Runs with LDA in ABINIT are used to pin down the share of Tl replaced by Zn at which the density of states near the Fermi level of YTl (CsCl type) equals 0.674 states/eV per atom, to within 0.007 states/eV per atom. Only 0, 33.3, 66.7 and 100 % are on offer as run settings.

We begin at 0 %, which gives 0.659 states/eV per atom. Value too low on the first run, at the limit of the range. With only one side left to try, 66.7 % is the obvious next step. It returns 0.802 states/eV per atom. The target lies between the results at 0 % and 66.7 %, so the next run is at 33.3 %, between the two. It gives 0.677 states/eV per atom. Inside the tolerance, so no further runs are needed. Three runs in all. An interpolation between the runs suggests that 0.674 states/eV per atom itself would come at roughly 27.7 %.

Full list of runs, earliest at the top:

| share replaced (%) | DOS within 0.4 eV of the Fermi level (states/eV per atom) |
|---|---|
| 0 | 0.659 |
| 66.7 | 0.802 |
| 33.3 | 0.677 |